To find the strain along [010] under uniaxial stress that brings the uniaxial stress of SbSeI (Pnma) to −0.16 GPa within 0.02 GPa, runs with r2SCAN+D3(BJ) in VASP are made at several settings. Runs could be performed at -1, -0.5, +0.5 and +1 % and at no other settings.

A first calculation at −0.5 % gives −0.11 GPa.

The value so far was too high. Since more stretching needs more tensile stress, the next run moved to −1 %, which gave −0.23 GPa. Between −1 % and −0.5 %, which are neighbours among the available settings, the target of −0.16 GPa is crossed, yet both results miss the tolerance. Of these, −0.5 % comes closest at −0.11 GPa. Linear interpolation places the target near −0.71 %.